We ask at which shear strain between [0001] and [11-20] the band gap of SiGe3 (R3m) reaches 0.247 eV, within 0.010 eV, and answer this with calculations using revTPSS in VASP 6.6.1. Runs are available at 0, +1.2, +2.4 and +3.6 % and at no other settings.

We begin at 0 % and obtain 0.357 eV. With the first run at the edge of the range and its value too high, every remaining candidate lies on one side. The search turns to +2.4 % and obtains 0.241 eV.

The value now falls within the tolerance, which ends the search after two runs. An interpolation between the runs locates exactly 0.247 eV near +2.28 %.